**Selecting one of the crystals of space group C2 by maximum zone-centre phonon frequency without LO shift**

This section searches 11 crystals of space group C2 for one with a maximum zone-centre phonon frequency without LO shift of 929.11 cm⁻¹ within 30.00 cm⁻¹. Each candidate's maximum zone-centre phonon frequency without LO shift is calculated in turn with PET-OMat-S+D3(BJ), using UPET.

Earlier calculations give the following values of volume per atom for the candidates.

| candidate | volume per atom (Å³) |
|---|---|
| TaNbSb2 | 20.8 |
| Hg6TeS5 | 27.3 |
| LiIn5Te8 | 34.1 |
| Cs2BiAsO4 | 23.3 |
| Ga2In3P5 | 23.2 |
| Mg6TeS5 | 23.7 |
| Si3Sn3N8 | 12.2 |
| Hg5Te3Se2 | 32.8 |
| ZnIn4CdSe8 | 27.6 |
| AlB5P3N3 | 14.6 |
| TaNbP2 | 15.5 |

Previous results show a tendency, within crystals of space group C2, for a larger volume per atom to go with a lower maximum zone-centre phonon frequency without LO shift. This informs the order in which candidates are examined.

1. The first candidate is TaNbSb2, whose maximum zone-centre phonon frequency without LO shift comes out at 261.95 cm⁻¹.
2. Since the result is below the target, Si3Sn3N8 is chosen next for its smaller volume per atom of 12.2 Å³. Its result is 926.88 cm⁻¹.

That matches the target of 929.11 cm⁻¹ to within tolerance, so this crystal is the one sought, found after two runs.